This search looks for the share of Na replaced by Ag that brings the band gap of Na2CO3 (P6_3/mmc) to 1.262 eV, with a tolerance of 0.070 eV, using r2SCAN calculations run in VASP. The calculations are restricted to the following settings: 0, 25, 50, 75 and 100 %.

Starting at 75 %, we obtain 1.143 eV. The value is below the target. Since one run alone does not indicate the direction, we try 25 %, which gives 2.120 eV. The values at 25 % and 75 % lie on opposite sides of the target, so 50 % is chosen next. The result is 1.469 eV. Between 50 % and 75 % the result passes the target of 1.262 eV, but neither of these neighbouring settings lands within the tolerance. The best available result is 1.143 eV, from 75 %. Linear interpolation places the target at roughly 66 %.